This section searches for the biaxial strain in the (001) plane that gives ZrHfO4 (P-4m2) a static permittivity of 40, with a tolerance of 2. All runs use PBEsol, as implemented in VASP. The available settings are limited to -1.6, -0.8, 0 and +0.8 %.

The first run, at 0 %, gives 55. The result is too high. With only one point the direction is unknown, so the next run is at +0.8 %, giving 79. A straight line through the last two runs reaches the target at about −0.50 %. The nearest available setting is −0.8 %, which gives 45. The change was in the right direction, though too small, so −1.6 % is tried next, with 39. This meets the target of 40 within the tolerance, and no further runs are needed.